To see at which pressure SiGeSnS6 (Cc) attains a mean nearest-neighbour distance of 2.209 Å, within 0.001 Å, we run a sequence of calculations with PBE in VASP 6.6.1. It is worth stating the constraint explicitly: the only settings available for runs are 0, 1, 2 and 3 GPa.

The first calculation is done at 2 GPa. It gives 2.204 Å. The value so far is too low. Since pressure usually brings the atoms closer together, the next setting should lie on the side this indicates, and so we take 0 GPa, which gives 2.215 Å. From a linear estimate based on the last two runs, the target should lie near 1.1 GPa. The run at 1 GPa, as close as the settings allow, gives 2.209 Å. That meets the tolerance, and we can stop after three runs.